The question for MgGeN2 (R-3m) is this: at which strain along [11-20] under uniaxial stress does its basal-plane lattice thermal conductivity at 300 K come to 18.8 W/(m K), within 0.2 W/(m K)? Calculations with PBEsol in VASP will tell us. In answering this, we are restricted to the settings at which a run can be made, namely -1, -0.5, 0, +0.5 and +1 %.

The search opens with a run at 0 %, which gives 20.3 W/(m K). Since the result is too high and one point does not reveal the direction, we try -0.5 % next and obtain 20.6 W/(m K). The direction was wrong, so we move to the other side, to +0.5 %, and find 19.1 W/(m K). We are moving in the right direction but have not gone far enough. Continuing to +1 %, we obtain 18.3 W/(m K). Between the neighbouring settings +0.5 % and +1 % the result passes through the target of 18.8 W/(m K), but neither of them lands within the tolerance. The best we can offer is +0.5 %, at 19.1 W/(m K). A straight line through the two results suggests that the target corresponds to roughly +0.69 %.